Finding the biaxial strain in the (001) plane at which CaF2 (fluorite) reaches a target mean nearest-neighbour distance

Target: a mean nearest-neighbour distance of 2.404 Å ± 0.003 Å for CaF2 (fluorite). Runs with SevenNet-0+D3(BJ) in SevenNet 0.13.0 vary the biaxial strain in the (001) plane until the target is met. Runs are possible only at 0, +1.5, +3 and +4.5 %.

Starting at +1.5 %, the calculation returns 2.387 Å.

With the value too low, the search turns to +3 %, because stretching a crystal usually moves its atoms apart. The run gives 2.405 Å.

This meets the target of 2.404 Å within the tolerance, and the search stops.